For In4SiO8 (C2/m), the pressure is varied until the volume per atom reaches 13.37 Å³, within 0.04 Å³. Each value comes from MACE-MPA-0 in MACE. Runs are restricted to 0, 1.5, 3 and 4.5 GPa, and no other settings can be requested.

At 4.5 GPa, the calculation gives 12.83 Å³.

Pressure lowers the volume per atom. With the value so far too low, the search continues at 3 GPa, which yields 13.12 Å³.

The last two runs, joined by a straight line, point to about 1.7 GPa. The closest setting we can use is 1.5 GPa, giving 13.40 Å³.

This matches the target of 13.37 Å³ within tolerance. The search stops after three runs.